The question is which of 9 crystals that contain germanium has a band gap of 6.651 eV, within 0.100 eV. The band gap was calculated for one candidate at a time, with PBE0@PBE in GPAW. The crystal structures had been relaxed with PBEsol before these calculations.

The mean atomic mass is already known for all candidates:

| candidate | mean atomic mass (u) |
|---|---|
| SiGe (I-4m2) | 50.4 |
| Ge2TeSe (R-3m) | 88.0 |
| HfSiGe2O8 (P2/m) | 40.0 |
| GeSnSeS (Pmc2_1) | 75.6 |
| Ge3N4 (Fd-3m) | 39.1 |
| Hf2GePbO6 (P4/mmm) | 73.3 |
| Si3GeO8 (Cmmm) | 23.7 |
| KAgGeO3 (C2/c) | 44.6 |
| MgZnGeSnO6 (R3) | 37.7 |

Among crystals that contain germanium, a higher mean atomic mass has generally gone together with a smaller band gap in earlier results. The selection here is guided accordingly.

For the first candidate, KAgGeO3, the band gap comes out as 2.969 eV.

Too low, so MgZnGeSnO6 was next, as its mean atomic mass of 37.7 u is lower. The result was 4.911 eV.

That is too low, so the next candidate should have a lower mean atomic mass: Si3GeO8, at 23.7 u. It gave 6.695 eV.

The result agrees with 6.651 eV, which identifies this crystal as the one sought.